In this section I look for the pressure that brings the elastic constant C44 of ZrInCu2 (Heusler) to 83.57 GPa, within 0.90 GPa, with calculations done in UPET at the PET-OMAD-S level. Only the settings 0, 2, 4, 6 and 8 GPa were available for the runs.

I started with a run at 0 GPa, which gives 65.62 GPa.

A value below the target was obtained in the first run, which used a setting at one end of the range. The search is therefore continued on the one remaining side, with 4 GPa. The result is 74.71 GPa.

A straight line through the last two runs reaches the target at about 7.9 GPa, so the next run was made at the nearest available setting, 8 GPa, which gives 83.69 GPa.

This value is sufficiently close to the target, and so no further runs were needed.